For Li2ICl (R-3m), the question was which biaxial strain in the (10-10) plane would bring the minimum direct gap to 2.98 eV, within 0.01 eV. Runs with LDA in Quantum ESPRESSO were made to settle it. Only -3.6, -2.4, -1.2 and 0 % were open to calculation, so the answer had to be chosen from among these values.

At 0 %, the first calculation gave 3.15 eV. With the first run at the end of the available range and its result too high, every remaining candidate lay on one side. We took -1.2 % next and obtained 3.11 eV. The result had moved towards the target without reaching it, so -3.6 % was tried next, with 2.98 eV as the result. The result was close enough to 2.98 eV, within the tolerance, and the search stopped here.